Which of these 11 crystals that contain phosphorus reaches a band gap of 0.82 eV, to within 0.09 eV? Candidates were calculated one by one, r2SCAN+D3(BJ) in GPAW. For reference, here is the formation energy of every candidate, taken from earlier calculations:

| candidate | formation energy (eV/atom) |
|---|---|
| PCl3 (P6_3) | -0.834 |
| ReWMo2P4I4 (Pm) | -0.021 |
| Zn2PF (P-6m2) | -0.997 |
| AgBiPCl (R3m) | -0.299 |
| PBr2 (P-1) | -0.527 |
| GePbP2 (P3m1) | 0.069 |
| PI5 (P4/nmm) | -0.188 |
| Zn2PH (P-6m2) | 0.087 |
| Ga3BP4 (P-43m) | -0.357 |
| Ga2AsP (R3m) | -0.466 |
| AlB4P2N3 (Cm) | -0.544 |

Earlier results for crystals that contain phosphorus show that those with a higher formation energy mostly have a smaller band gap. That guides the choice here.

I started with AlB4P2N3. Result: 1.06 eV.

Too high, so next a crystal with a higher formation energy: Ga2AsP (-0.466 eV/atom), which gives 1.53 eV.

Ga2AsP breaks the expected trend, which shows that formation energy does not account for everything. Since the value is too high, a higher formation energy is needed. AgBiPCl, with -0.299 eV/atom, gives 0.79 eV.

This crystal meets the target within the tolerance. Total: three runs.